This search looks for the strain along [001] under uniaxial stress that brings the maximum atomic spin moment of CaFe2O4 (Cmcm) to 3.022 μB. A deviation of up to 0.010 μB is accepted. All runs use PBEsol in VASP. Only the settings -2, -1, 0, +1 and +2 % were available for the runs.

At 0 %, the calculation yields 3.114 μB. This is too high. One run does not show which direction to go, so a second run is made at −2 %. It gives 2.921 μB. A linear estimate from the last two points puts the target near −1.0 %. We run at −1 %, the closest setting available. The result is 3.022 μB. This is close enough to the target value of 3.022 μB. The search therefore ends.